Which of 8 sheets that contain phosphorus has a maximum atomic spin moment of 2.33 μB, within 0.07 μB? The maximum atomic spin moment is calculated with rev-vdW-DF2 in VASP, one candidate at a time.

Each candidate has a density of states near the Fermi level from earlier calculations. These are listed below.

```
candidate	form	DOS within 0.2 eV of the Fermi level (states/eV per atom)
Mn2P2Te3S3	single layer	0.350
Fe2PBr	single layer	0.689
Fe2PCl	single layer	0.743
CrPI	2 layers	0.613
MnCrP2S6	single layer	0.224
MnPSe3	single layer	0.408
MnInPCl	2 layers	0.604
Mn2As3P2Cl3	single layer	0.281
```

For sheets that contain phosphorus, earlier results link a higher density of states near the Fermi level to a smaller maximum atomic spin moment in most cases. Candidates are chosen with this in mind.

1. The search starts with Mn2P2Te3S3, which gives 3.97 μB.
2. Too high. A crystal with a higher density of states near the Fermi level is chosen, Fe2PCl (0.743 states/eV per atom), and gives 2.18 μB.
3. Fitting a straight line to the last two points places the target near a density of states near the Fermi level of 0.710 states/eV per atom. Fe2PBr, with 0.689 states/eV per atom, is nearest among those left and yields 2.31 μB.

This crystal is the one sought, and the search stops after three runs.